I search for the share of Cd replaced by Mg that gives ZnCdO2 (P3m1) a lattice parameter a of 3.3520 Å, within 0.0060 Å. The runs use PBEsol in VASP 6.6.1. The available runs cover 0, 33.3, 66.7 and 100 %, with nothing in between.

At 0 %, the first run comes out at 3.3796 Å. The first run was made at an extreme of the available settings, and the value obtained was too high. Only the settings on one side therefore remain, and 33.3 % is taken next. It gives 3.3557 Å. It falls within the tolerance, which ends the search after two runs.